Question: which of 14 crystals of space group P-1 that contain nitrogen has a mean nearest-neighbour distance of 1.373 Å, within 0.010 Å? The mean nearest-neighbour distance is calculated with r2SCAN+D3(BJ) in the unnamed plane-wave code, one candidate at a time. Known mean atomic mass of the candidates:

| candidate | mean atomic mass (u) |
|---|---|
| ZnH14C14N2Cl2O | 10.66 |
| H4C8N | 8.78 |
| HC4IN | 27.14 |
| H13C14S2N2 | 8.82 |
| H5C5SN3 | 9.94 |
| H25C23NO4 | 7.16 |
| H3C4S2NO | 13.20 |
| H7C14N2Cl | 9.94 |
| HgH14C14N2Cl2O | 14.64 |
| HgH4C3I2N | 46.22 |
| HgH4C3Br2N | 37.68 |
| Te2H3C4NO | 30.57 |
| C8NCl4 | 19.38 |
| C4S3N5 | 17.85 |

Among crystals of space group P-1 that contain nitrogen, those whose mean atomic mass is higher have mostly shown a larger mean nearest-neighbour distance in earlier results. The search uses this as a guide. First up is H4C8N, at 1.170 Å. The result is too low. Next comes HC4IN, whose mean atomic mass is higher (27.14 u). It gives 1.373 Å. This is the crystal that was wanted, and the search ends.